**A target change in volume per atom among cadmium-doped crystals that contain selenium**

The task is to find, among 10 cadmium-doped crystals that contain selenium, a crystal whose change in volume per atom is -0.49 % to within 0.07 %. Candidates are computed one by one with r2SCAN+D3(BJ) in VASP 6.6.1.

Earlier calculations give the following values of distance to the site's neighbours for the candidates.

| candidate | crystal structure | defect | mean distance to neighbours (Å) |
|---|---|---|---|
| GaSe | P6_3/mmc | Cd-doped, cell of 32 atoms | 2.582 |
| In2TeSe | P6_3mc | Cd-doped, cell of 32 atoms | 2.705 |
| BiSb3Te5Se | R3m | Cd-doped, cell of 30 atoms | 3.050 |
| ScAlSe3 | P3m1 | Cd-doped, cell of 35 atoms | 2.621 |
| Al4Se3S | P3m1 | Cd-doped, cell of 32 atoms | 2.615 |
| BiSbTe2Se | Cm | Cd-doped, cell of 30 atoms | 3.043 |
| Al2TeSe | P3m1 | Cd-doped, cell of 32 atoms | 2.650 |
| PtSe2 | CdI2 type | Cd-doped, cell of 27 atoms | 2.727 |
| GaIn2SeS3 | P3m1 | Cd-doped, cell of 28 atoms | 2.702 |
| InSe | R3m | Cd-doped, cell of 28 atoms | 2.686 |

We choose with a rule drawn from earlier results for cadmium-doped crystals that contain selenium: a larger distance to the site's neighbours mostly means a smaller change in volume per atom.

For the first candidate, Cd-doped ScAlSe3, the calculation gives 1.48 %.

Too high. The next candidate, Cd-doped BiSbTe2Se, has a larger distance to the site's neighbours (3.043 Å) and gives -1.51 %.

Since this falls short, we choose a candidate with a smaller distance to the site's neighbours, namely Cd-doped In2TeSe (2.705 Å). Its result is -1.12 %.

The value is below the target, so we turn to a crystal with a smaller distance to the site's neighbours. For Cd-doped Al2TeSe, at 2.650 Å, the result is -0.47 %.

This result is within the tolerance of the target value, so the search stops, having needed four runs.